At what share of Si replaced by Ge does the longitudinal speed of sound of LiGaSi (half-Heusler) reach 6.117 km/s, within 0.080 km/s? To be settled by PET-OMat-S calculations in UPET 0.3.1. Possible settings for the runs: 0, 25, 50, 75 and 100 % only.

Starting at 75 % gives 4.871 km/s. That is below the target. With only one point the direction is unclear, so a second run at 25 %, giving 5.747 km/s.

Drawing a straight line through the last two points puts the target near 4 %. The closest setting on offer is 0 %. Result: 6.065 km/s. This is close enough to 6.117 km/s, so the search ends here, after three runs.